Locating a crystal with a specified band gap among crystals that contain silicon

Target: a band gap of 4.858 eV, within 0.200 eV, among 16 crystals that contain silicon. Candidates are calculated sequentially with mBJ in VASP. The geometries used here were obtained from an earlier relaxation with PBEsol.

Each candidate's mean atomic mass has already been determined and is shown in the following table.

```
candidate            mean atomic mass (u)
Si3N4 (P31c)                        20.04
Si14GeC (P-42m)                     29.86
Si3N4 (Fd-3m)                       20.04
Si3SnO8 (C2/m)                      27.58
Mg2Zn2SiSnO8 (Imm2)                 32.44
Mg2SiO4 (spinel)                    20.10
Hf2SiSnO8 (Pmmn)                    52.65
ZrSiGePbO8 (P2)                     43.93
Os4Si3Ge (R3)                      114.73
Si9Sn (Imm2)                        37.15
SiGe3As4O2 (P1)                     57.77
SiGeSn2O8 (P1)                      38.84
Si3Ge2SnN8 (Pm)                     32.88
NbInSiGeO8 (I-4m2)                  36.37
Mg2SiS4 (spinel)                    29.28
HfSi2N4 (P2_1/m)                    41.53
```

Among crystals that contain silicon, a higher mean atomic mass has mostly gone with a smaller band gap in earlier results. The search uses this to decide which candidate to try.

The calculation for Hf2SiSnO8, the first candidate, yields a band gap of 4.397 eV. Too low. The next choice is ZrSiGePbO8, whose mean atomic mass of 43.93 u is lower, and it yields 2.717 eV. The rule of thumb fails for ZrSiGePbO8, whose result lies further from the target. The mean atomic mass alone does not decide the outcome, and the search carries on. As the value falls short of the target, a crystal with a lower mean atomic mass is chosen next. This is Si3N4 (P31c), at 20.04 u, and the result is 6.122 eV. The last two results, joined by a straight line, indicate a mean atomic mass of around 28.91 u. The closest candidate still available is Mg2SiS4 (29.28 u). Its result is 2.195 eV. A linear estimate from the last two results suggests a mean atomic mass of roughly 23.01 u. The nearest remaining candidate is Mg2SiO4, at 20.10 u, which yields 6.920 eV. Drawing a straight line through the two most recent results points to a mean atomic mass near 24.11 u. We therefore try Si3SnO8 (27.58 u) and obtain 4.983 eV. That matches the target within the tolerance, and the search stops.